The volume per atom of AlGaO3 (Cm) as a function of biaxial strain in the (010) plane: work so far

We want to find the biaxial strain in the (010) plane at which the volume per atom of AlGaO3 (Cm) comes to 10.139 Å³, to within 0.020 Å³, using MACE-MPA-0 calculations in MACE 0.3.16. Only the settings -3, -2, -1 and 0 % are available for runs.

A first run at 0 % yields 10.282 Å³.
Our current value was too high. Physics helps here: stretching a crystal usually gives it more volume. That fixes the side of the next setting, -2 %, and the run there gave 9.989 Å³.
Taking a straight line through the last two runs, we expect the target near -1.0 %. The run at -1 %, the nearest setting available, gives 10.134 Å³.
That meets the target of 10.139 Å³ within the tolerance, which ends the search after three runs.

Here is the full list of runs described in this section, in the order in which they were carried out.

\begin{tabular}{lr}
\hline
strain (\%) & volume per atom (Å³) \\
\hline
0 & 10.282 \\
-2 & 9.989 \\
-1 & 10.134 \\
\hline
\end{tabular}